For NiSi2 (fluorite), the question is which pressure gives a linear thermal expansion coefficient at 300 K of 6.76 ×10⁻⁶/K, within 0.20 ×10⁻⁶/K. Calculations with PBEsol, run in Quantum ESPRESSO, are used to answer it. For this question, results exist at 0, 4, 8, 12 and 16 GPa only.

At 4 GPa, the starting point, the result is 8.32 ×10⁻⁶/K.
Too high so far. A second point is needed to see the direction, and the run at 12 GPa gives 6.82 ×10⁻⁶/K.
This meets the target within the tolerance, and the search stops after two runs.